The task is to find the biaxial strain in the (001) plane at which ZnHgTeS (Pmm2) has a maximum zone-centre phonon frequency without LO shift of 222 cm⁻¹, to within 1 cm⁻¹. I use PBE in GPAW 26.7.0 for the runs. The available settings are -0.8, 0, +0.8 and +1.6 %. I cannot run the calculation at any other value.

At −0.8 %, the first calculation yields 229 cm⁻¹. Because the first run, at the end of the range, gave a value that was too high, I could only move in one direction. I chose +0.8 % and obtained 222 cm⁻¹. The value is within the tolerance, which completes the search in two runs.